For V3Co (Pm-3n), we look for the strain along [001] under uniaxial stress that gives a density of 7.362 g/cm³ within 0.006 g/cm³, using HSE06 calculations in the unnamed plane-wave code. The setup permits runs at -3, -2, -1 and 0 %. No intermediate or further settings enter the calculation.

At 0 %, the first calculation yields 7.279 g/cm³. So far the value is too low. We know that stretching a crystal usually lowers its density. The next run therefore uses −1 % and returns 7.319 g/cm³. A straight line through the last two runs reaches the target at about −2.1 %. The nearest available setting is −2 %, and it gives 7.359 g/cm³. The result meets the target of 7.362 g/cm³ within the tolerance, so the search stops here.